# Biaxial strain in the (11-20) plane as a control parameter for the volume per atom of Hf2TiSe6 (P-3m1)

The question addressed here is the biaxial strain in the (11-20) plane needed for the volume per atom of Hf2TiSe6 (P-3m1) to reach 23.667 Å³ within 0.050 Å³. It is answered by PBE+D3(BJ) calculations run in the unnamed plane-wave code. Calculations are available only at 0, +0.8, +1.6 and +2.4 %.

Beginning at 0 %, the calculation returns 23.010 Å³. It is known that stretching a crystal usually gives it more volume. Given a result that is too low, the search continued with +1.6 %, which gave 23.653 Å³. This satisfies the tolerance around the target 23.667 Å³, and the search concludes after two runs.